# Tuning the density of HgS (P6_3mc) by biaxial strain in the (0001) plane

For HgS (P6_3mc), the biaxial strain in the (0001) plane is sought at which the density equals 7.40 g/cm³ within a tolerance of 0.01 g/cm³. The calculations use WC in SIESTA. At settings other than 0, +0.75, +1.5 and +2.25 %, no runs could be done.

A first run is made at 0 %. It gives 7.42 g/cm³.

The current result is too high, and stretching a crystal usually lowers its density. This fixes the side on which the next setting is chosen. At +0.75 % the calculation gives 7.37 g/cm³. Between the adjacent settings 0 % and +0.75 % the result passes the target of 7.40 g/cm³ without either value lying within the tolerance. The nearest result is that of 0 %, 7.42 g/cm³. Interpolating linearly, the target would be reached at about +0.30 %.